Among 12 films with (110) faces that contain bismuth, one with a surface energy within 0.03 J/m² of 1.66 J/m² is sought. Calculations are performed with PBEsol in VASP for a single candidate at a time. For each candidate, the mean nearest-neighbour distance is available from earlier calculations. The values are as follows.

| candidate | crystal structure | film | mean nearest-neighbour distance (Å) |
|---|---|---|---|
| Na3Bi(110) | Fm-3m | 8.1 Å | 3.16 |
| LiPd2Bi(110) | Heusler | 4.6 Å | 2.62 |
| InBi(110) | zinc blende | 7.1 Å | 2.91 |
| GeBiTe2(110) | P2/m | 6.2 Å | 2.78 |
| CaBi2(110) | Cmcm | 9.1 Å | 3.15 |
| ZrCoBi(110) | half-Heusler | 8.7 Å | 2.53 |
| SrPd2BiP(110) | I4mm | 6.6 Å | 2.56 |
| LiBi(110) | P4/mmm | 9.4 Å | 3.03 |
| LaNiBi(110) | half-Heusler | 9.4 Å | 2.65 |
| DyPtBi(110) | half-Heusler | 4.7 Å | 2.71 |
| PbBi(110) | P4/mmm | 9.8 Å | 3.33 |
| Ni2AuBi(110) | Heusler | 8.9 Å | 2.61 |

Earlier results for films with (110) faces that contain bismuth show that those with a larger mean nearest-neighbour distance mostly have a lower surface energy. This guides the choice of candidates.

The first candidate is LiPd2Bi(110), with a calculated surface energy of 0.67 J/m².

As the result falls short of the target, the next candidate should have a smaller mean nearest-neighbour distance. ZrCoBi(110), at 2.53 Å, is chosen and yields 1.66 J/m².

It is thus the crystal that was sought, and the search ends here.